## Density across crystals of space group Cm: looking for a match to the target

This entry follows a search among 10 crystals of space group Cm for a density of 2.593 g/cm³, to within 0.090 g/cm³. Each candidate was calculated in turn with LDA in SIESTA. The mean atomic mass of every candidate is already known and is listed below.

| candidate | mean atomic mass (u) |
|---|---|
| Ge4SnTe4Se | 99.9 |
| Ge3SnTe4 | 105.9 |
| TaNbW2As8 | 103.4 |
| MgZnSi2O6 | 24.2 |
| Al2In3BAs6 | 71.6 |
| Al4B3P7 | 25.5 |
| AlGa5Sb4As2 | 84.4 |
| HfGeSn2As4 | 98.5 |
| Al2Ga4Se3S3 | 55.5 |
| Si3Ge2PbC2 | 57.6 |

Earlier data on crystals of space group Cm point the way here. Those with a higher mean atomic mass mostly show a higher density.

1. First in line is AlGa5Sb4As2. Its density is 5.353 g/cm³.
2. The result lies above the target. We therefore moved to a lower mean atomic mass and tried Al2Ga4Se3S3 (55.5 u), which gives 4.117 g/cm³.
3. Since the value is too high, the next candidate should have a lower mean atomic mass. That is Al4B3P7, at 25.5 u, and it yields 2.634 g/cm³.

The search is finished: this is the crystal that was sought, found after three runs.